ZrSiSe4 (P-4m2): tuning the lattice parameter a through the pressure

Calculations with PBEsol in VASP 6.6.1 are used to find a pressure for ZrSiSe4 (P-4m2). At that setting, the lattice parameter a should equal 4.3837 Å within 0.0030 Å. Calculations are available only at the following settings: 0, 1, 2 and 4 GPa.

The search starts at 1 GPa, which gives 4.3982 Å. The current value is too high. We recall that pressure usually shortens the lattice parameters. This points to 2 GPa as the next setting, and the calculation gives 4.3836 Å. The target of 4.3837 Å is thus met. The search required two runs.